Cu2GePbS4 (I-4): matching a target strain normal to the plane by adjusting the biaxial strain in the (001) plane

The question here is at which biaxial strain in the (001) plane the strain normal to the plane of Cu2GePbS4 (I-4) reaches 1.8 %, within 0.3 %. We answer it with PBEsol calculations in the unnamed code. Runs can be done at -2.4, -1.2, +1.2 and +2.4 %, but not at any setting in between or beyond.

A first calculation at +2.4 % yields -3.5 %. The value we have is too low, and we know that a crystal that is stretched in a plane usually gets thinner across it. That points us to +1.2 %. This run gives -1.7 %.

A straight line through the last two runs reaches the target at about -1.1 %. The nearest available setting is -1.2 %, which gives 1.7 %. That meets the target of 1.8 %. The search is complete after three runs.

The table below lists every run described above, in the order in which they were made.

| strain (%) | normal strain (%) |
|---|---|
| 2.4 | -3.5 |
| 1.2 | -1.7 |
| -1.2 | 1.7 |